Target: a pressure of -3.7 GPa for Tl (fcc), within 0.1 GPa. Setting: volume per atom. Method: LDA in the unnamed code. For this, the options are 23.868, 24.952, 26.037, 27.122, 29.292, 30.001, 30.377 and 34.461 Å³, with nothing outside that list.

The search opens with a run at 26.037 Å³. The result is 1.9 GPa.

30.377 Å³ comes next, because the value is too high and a smaller volume means a higher pressure. This run gives -3.7 GPa. That is within tolerance of the target, so the search stops here after two runs.